Finding the biaxial strain in the (001) plane that gives Si3GeO8 (C2) the wanted effective hole mass

The question here is at which biaxial strain in the (001) plane the effective hole mass of Si3GeO8 (C2) reaches 2.414 mₑ, within 0.006 mₑ. We answer it with PBEsol calculations in VASP 6.6.1. Only a fixed set of settings is available for runs, namely -1, 0, +1 and +2 %.

At 0 %, the first calculation gives 2.383 mₑ.
That falls short of the target. To see which way to go we need a second run, at +2 %, and it gives 2.299 mₑ.
A linear estimate from the last two runs gives about -0.7 %. The nearest setting we can use is -1 %, and it gives 2.411 mₑ.
That lands within the tolerance, so we are done after three runs.